At which strain along [11-20] under uniaxial stress does the mean nearest-neighbour distance of W2MoSnS8 (P3m1) come to 2.4373 Å, within 0.0010 Å? The question is addressed by calculations with r2SCAN+D3(BJ), carried out in VASP. Because the runs were restricted to -3, -2, -1 and 0 %, intermediate settings are not considered here.

The search begins at -3 %, where the result is 2.4297 Å. As the result is too low and stretching a crystal usually moves its atoms apart, the search moves to -1 %. That run gives 2.4408 Å. A straight line through the last two runs reaches the target at about -1.6 %. The nearest available setting is -2 %, which gives 2.4350 Å. The target 2.4373 Å falls between the results for -2 % and -1 %, which are adjacent settings. Both miss the tolerance. Closest: -2 %, at 2.4350 Å. A straight line between the two results crosses the target near -1.6 %.